Which of the crystals of space group R-3m reaches a chosen Debye temperature

Among 12 crystals of space group R-3m, we seek a Debye temperature of 257 K, allowing a deviation of 20 K. Calculations with MACE-MPA-0 in MACE proceed one candidate at a time.

For every candidate the mean atomic mass is already known. The table gives it.

| candidate | mean atomic mass (u) |
|---|---|
| BaPbO2 | 94.13 |
| Nb2FePt3 | 137.82 |
| Mg4Zn3O7 | 28.95 |
| AuSbO2 | 87.68 |
| CsIBr2 | 104.90 |
| Mn2GaTlNi4 | 77.34 |
| In2AsP | 83.88 |
| AgBiO2 | 87.21 |
| Li6ZnCd | 27.43 |
| ScGaN2 | 35.67 |
| Al2AsP | 39.96 |
| AlAuO2 | 63.99 |

The choice of the next candidate follows a trend seen in earlier results for crystals of space group R-3m: a higher mean atomic mass mostly comes with a lower Debye temperature.

1. We take Al2AsP first and obtain a Debye temperature of 431 K.
2. We are above the target and move to Mn2GaTlNi4, whose mean atomic mass of 77.34 u is higher. This gives 283 K.
3. A linear estimate from the last two results places the target near a mean atomic mass of 83.91 u. We take In2AsP, the closest of those left at 83.88 u, and obtain 261 K.

This is the crystal the search looks for, and the search ends after three runs.